Finding a target ionisation energy among films with (100) faces

13 films with (100) faces. Looking for an ionisation energy of 5.0 eV (within 0.1 eV). One calculation per candidate, PBE in GPAW. The table lists the band gap for each candidate. These values come from earlier calculations.

```
candidate,crystal structure,film,band gap (eV)
SiGe2(100),Pmn2_1,"4.0 Å, H-capped",2.1
Na2ZnSnSb2(100),–,"9 Å, Sn at the surface",0.3
AlGaInAs3(100),Imm2,8.3 Å,1.1
VAlO4(100),I-4m2,7.4 Å,1.3
Si3Ge(100),C2,"6.8 Å, H-capped",0.6
Sr2ZrSnO6(100),I4/m,5.8 Å,3.0
SnPb4Te4Se(100),Imm2,4.6 Å,0.9
Mn2HgS3(100),Imm2,4.1 Å,0.2
Si2Ge(100),C2/m,"17.7 Å, H-capped",0.8
TiWO5(100),Pmn2_1,5.7 Å,1.9
CaCdF4(100),Pmmn,5.8 Å,3.7
SiO2(100),–,"13 Å, O at the surface",4.5
Al3Sb2P(100),I-4m2,8.5 Å,0.7
```

For films with (100) faces, a larger band gap mostly goes with a higher ionisation energy. That is from earlier results. We use it to pick the next candidate.

SnPb4Te4Se(100) first. Result: 4.5 eV. Too low a result points to a larger band gap, and VAlO4(100), at 1.3 eV, is calculated next, yielding 8.0 eV. From the last two results, a straight line points to a band gap of about 1.0 eV. Ran AlGaInAs3(100) (1.1 eV): 5.0 eV. This is the crystal we were looking for. The search ends.